The question here concerns AlAs (rock salt): what share of As replaced by P brings its mean nearest-neighbour distance to 2.6275 Å, give or take 0.0060 Å? Calculations with SevenNet-0, carried out in SevenNet 0.13.0, provide the answer. The calculations, however, can only be carried out at 0, 25, 50, 75 and 100 %, and at no other settings.

The first run, at 0 %, gives 2.6481 Å. An extreme setting was used for the first run, and the value it produced is too high. This leaves settings on one side only, and the natural next step is 25 %. That run gives 2.6234 Å. With this result inside the tolerance, the search stops, having taken two runs in total. The runs, interpolated, put the setting for exactly 2.6275 Å at approximately 20.9 %.